The question is at which strain along [010] under uniaxial stress the mean nearest-neighbour distance of NbWO4 (Cmmm) reaches 1.9889 Å, within 0.0010 Å. Calculations with PBEsol in VASP are used to answer it. The accessible settings are limited to -0.8, 0, +0.8 and +1.6 %.

Starting at 0 %, the calculation returns 1.9914 Å.
So far the value is too high. The relevant fact is that stretching a crystal usually moves its atoms apart. Accordingly, -0.8 % is tried next. Its result is 1.9847 Å.
Between -0.8 % and 0 % there is no further setting to try. The target of 1.9889 Å lies between their results, yet both miss the tolerance. The nearer result, 1.9914 Å, belongs to 0 %. A linear estimate puts the crossing at about -0.30 %.